## CoPd (WC type): strain along [0001] under uniaxial stress required for a given transverse strain

This search determined the strain along [0001] under uniaxial stress at which the transverse strain of CoPd (WC type) equalled 0.18 % within 0.04 %, using EAM in LAMMPS 22 Jul 2025. The runs were restricted to the following settings: -1.5, -0.75, +0.75 and +1.5 %.

At -1.5 %, the starting point, the result was 0.42 %. It was known that a crystal that is stretched in one direction usually shrinks across it. As the value was too high, -0.75 % was chosen next, and it gave 0.20 %. With this value inside the tolerance, the search was complete after two runs.